**Which of the crystals of space group Pmmm that contain platinum meets a target net spin moment per atom?**

Which of 13 crystals of space group Pmmm that contain platinum has a net spin moment per atom of 0.57 μB, within 0.04 μB? To answer this, the net spin moment per atom is calculated candidate by candidate at the PBE level using VASP. The calculations employ structures relaxed in advance with PBEsol. The density of states near the Fermi level of each candidate, known from earlier calculations, is listed below.

```
candidate    DOS within 0.2 eV of the Fermi level (states/eV per atom)
CoNiPt2                                                           1.16
Mn2Ni5Pt                                                          1.03
MnFeNiPt                                                          1.13
Co2Ni3Pt3                                                         1.35
FeNiPdPt                                                          0.88
Ni3Pt                                                             1.53
Mn2Ni3Pt3                                                         0.93
FeCo2Pt                                                           0.97
MnFe3Ni2Pt2                                                       1.00
MnCoNiPt                                                          1.07
MnFe3Co2Pt2                                                       0.97
Fe2PdPt                                                           0.64
Fe2Ni3Pt3                                                         0.87
```

Among crystals of space group Pmmm that contain platinum, previous calculations show that a higher density of states near the Fermi level generally accompanies a smaller net spin moment per atom. The selection is informed by this correlation. Fe2Ni3Pt3 is calculated first and gives 1.18 μB. The result is above the target, so CoNiPt2, with a higher density of states near the Fermi level of 1.16 states/eV per atom, is calculated next and gives 0.81 μB. From a linear estimate through the last two points, the target should lie at a density of states near the Fermi level of approximately 1.35 states/eV per atom. We therefore calculate Co2Ni3Pt3 (1.35 states/eV per atom), the nearest remaining candidate, obtaining 0.87 μB. With Co2Ni3Pt3, the result diverges from the target despite the rule of thumb, suggesting that factors other than the density of states near the Fermi level also play a role. The search goes on. With the value too high, a higher density of states near the Fermi level is sought, and Ni3Pt (1.53 states/eV per atom) is selected. It returns 0.56 μB. The result agrees with 0.57 μB within the tolerance, so this crystal is the one sought.